Using PET-OMat-S in UPET, the biaxial strain in the (11-20) plane was adjusted from run to run to bring the mean nearest-neighbour distance of Nb5N6 (P6_3/mcm) to 2.152 Å, within 0.002 Å. The available settings are limited to -1.5, 0, +1.5 and +3 %.

Starting at 0 %, the value obtained is 2.174 Å.

The value so far is too high. Since stretching a crystal usually moves its atoms apart, the next run used -1.5 %, which gave 2.152 Å.

That lies close enough to 2.152 Å, and the search stops after two runs.